Problem: which of 8 crystals that contain silver has an elastic constant C11 of 60.5 GPa, within 3.0 GPa? The elastic constant C11 is calculated with CHGNet 0.3.0 in the chgnet package, one candidate at a time.

From earlier calculations, the candidates have the mean nearest-neighbour distances shown in the table.

| candidate | structure | mean nearest-neighbour distance (Å) |
|---|---|---|
| Hf2AgSbO6 | R3 | 2.06 |
| CdAg | WC type | 2.98 |
| AgSn2SbO6 | R3 | 2.07 |
| ZnAg | CsCl type | 2.76 |
| LiAg | CsCl type | 2.77 |
| TaInAg2O5 | P4mm | 2.11 |
| InAgMo2O8 | I-4 | 1.91 |
| ZnAg3 | Cu3Au type | 2.90 |

Earlier results for crystals that contain silver show that those with a larger mean nearest-neighbour distance mostly have a lower elastic constant C11. This guides the choice of the next candidate.

The search begins with ZnAg3, which gives 102.0 GPa. The result lies above the target, so CdAg, whose mean nearest-neighbour distance is larger at 2.98 Å, is tried. It gives 61.6 GPa. The search therefore ends here, after two runs, with the crystal that reaches 60.5 GPa.